## Finding a crystal with a chosen volume per atom among crystals that contain zinc

Among 12 crystals that contain zinc, the aim is to find one whose volume per atom is 21.00 Å³, within 0.60 Å³. Each candidate is calculated in turn with LDA using GPAW 26.7.0. The table below gives the mean atomic mass of every candidate, which is known in advance.

```
candidate   structure  mean atomic mass (u)
ZnAlInS4          I-4                  47.9
CaZn3O4         Pm-3m                  37.5
ZnAlGa           P4mm                  54.0
ZnHgSe2          P3m1                 106.0
Zn2GeSnO6          R3                  41.8
ZnHg4Te5         Imm2                 150.6
BaSrZnMoO6       R-3m                  48.2
ZnNiCu2        P4/mmm                  62.8
Sc2Zn2S5        P-3m1                  42.3
ZnCu2GeSe4      I-42m                  72.6
LuZn3As2P       P-6m2                  78.8
ZnNi          WC type                  62.0
```

Earlier results for crystals that contain zinc show that those with a higher mean atomic mass mostly have a larger volume per atom. This guides the choice of the next candidate.

The calculation for ZnNiCu2, the first candidate, gives 10.99 Å³. That is too low, so a crystal with a higher mean atomic mass comes next: ZnHgSe2, whose mean atomic mass is 106.0 u. It gives 24.59 Å³. That is too high, so a crystal with a lower mean atomic mass comes next: LuZn3As2P, whose mean atomic mass is 78.8 u. It gives 23.63 Å³. To bring the value down, a crystal with a lower mean atomic mass is chosen: ZnCu2GeSe4, at 72.6 u. It gives 20.75 Å³. Since the value is within the tolerance, this crystal is the answer, and no further crystals need to be checked.